Calculations at the PBEsol level in VASP 6.6.1 are used here to find at which share of Cu replaced by Ag the volume per atom of Cu3AsS4 (I-42m) equals 17.956 Å³, within 0.200 Å³. At present, the calculations can be carried out at 0, 33.3, 66.7, 83.3 and 100 % only.

The first run, at 66.7 %, gives 20.348 Å³.

Next comes 100 %, because the value is too high and one run alone does not tell which way to go. This gives 21.873 Å³.

A straight line through the last two runs reaches the target at about 14 %. The nearest available setting is 0 %, which gives 17.817 Å³.

With this result inside the tolerance, no further runs are needed.